# Exercise: screening crystals of three elements by formation energy

We look for a crystal with a formation energy of -0.880 eV/atom, give or take 0.060 eV/atom, among 13 crystals of three elements. The calculations use PBE in Quantum ESPRESSO and are done for one candidate at a time.

From earlier calculations we already know the mean nearest-neighbour distance of every candidate. These values are collected in the following table.

| candidate | mean nearest-neighbour distance (Å) |
|---|---|
| ScBSb2 (P3m1) | 2.43 |
| LiSbTe2 (R-3m) | 3.05 |
| Na4H3I (Pm-3m) | 2.85 |
| TiTaC2 (P4/mmm) | 2.20 |
| Nb2ZnSe6 (P4_2/mnm) | 2.56 |
| Co2SiO4 (spinel) | 1.79 |
| SrIn2S4 (Cccm) | 2.57 |
| MgZrHg6 (P-6m2) | 3.06 |
| In5Sb3As2 (R3m) | 2.76 |
| In2SbP (R-3m) | 2.85 |
| Mn2AlW (Heusler) | 2.55 |
| ScGaO3 (R32) | 2.01 |
| YNi2Si2 (I4/mmm) | 2.46 |

For crystals of three elements, earlier results suggest that the formation energy tends to be higher when the mean nearest-neighbour distance is larger. We let this guide the search.

Starting with Na4H3I, we find a formation energy of -0.280 eV/atom. The result is above the target. The next candidate should have a smaller mean nearest-neighbour distance, so we take Nb2ZnSe6 (2.56 Å) and obtain -0.493 eV/atom. The linear estimate from the last two results is a mean nearest-neighbour distance of about 2.03 Å. We take ScGaO3, whose mean nearest-neighbour distance of 2.01 Å is nearest, and obtain -2.600 eV/atom. From a straight line through the last two results we estimate a mean nearest-neighbour distance of 2.46 Å. The nearest candidate left is YNi2Si2, with 2.46 Å, giving -0.850 eV/atom. This crystal meets the requirement, and we stop here after four runs.